**Selecting from crystals of space group P4mm by formation energy**

This entry identifies which of 13 crystals of space group P4mm has a formation energy of −1.88 eV/atom, within 0.07 eV/atom. It calculates the formation energy for one candidate at a time with rVV10 in the unnamed code. The table below gives the known mean atomic mass for all candidates.

```
candidate    mean atomic mass (u)
Ca2GeSnF8                   35.29
CaSnO2                      47.70
TiSnPb2O6                   67.70
SrSnO2                      59.58
CuGeSe2                     73.53
Cd2TeSe                    107.85
GeSn3O4                     61.59
MgCd3Sn2Se6                 89.40
BaSnO2                      72.01
MgSnO2                      43.75
MgCd3Ge2O6                  50.23
Cd4TeSeS2                   90.04
GeSnO2                      55.83
```

Earlier results for crystals of space group P4mm show that those with a higher mean atomic mass mostly have a higher formation energy. This guides the choice of candidates.

A calculation for MgCd3Sn2Se6, the first candidate, gives a formation energy of −0.32 eV/atom.

Too high. A candidate with a lower mean atomic mass follows, namely GeSnO2 at 55.83 u, and yields −1.32 eV/atom.

A linear estimate from the last two results places the target near a mean atomic mass of 37.03 u. The closest candidate left is Ca2GeSnF8, at 35.29 u, which yields −3.11 eV/atom.

The last two results, joined by a straight line, point to a mean atomic mass of about 49.40 u. MgCd3Ge2O6 (50.23 u) lies nearest and gives −1.13 eV/atom.

By a linear estimate, the target corresponds to a mean atomic mass of about 44.57 u. Of the candidates left, MgSnO2 with 43.75 u comes closest and returns −1.91 eV/atom.

This crystal is the one the search looks for, so the search stops here.